The task is to find the biaxial strain in the (100) plane at which the strain normal to the plane of MgZn7O8 (Cm) reaches -2.164 %, within 0.200 %. We answer this with PET-OMAD-S+D3(BJ) calculations in UPET. Only the settings -1.6, -0.8, +0.8 and +1.6 % can be used for runs.

A first run at -1.6 % yields 2.037 %. So far the result is too high, and a crystal that is stretched in a plane usually gets thinner across it. The search therefore moves to +0.8 %, on the side that corrects this, and obtains -1.002 %.

From a straight line through the last two points, the target should lie near +1.72 %. The nearest setting we can use is +1.6 %, and it gives -2.031 %. With that, the target is reached within the tolerance and the workflow stops.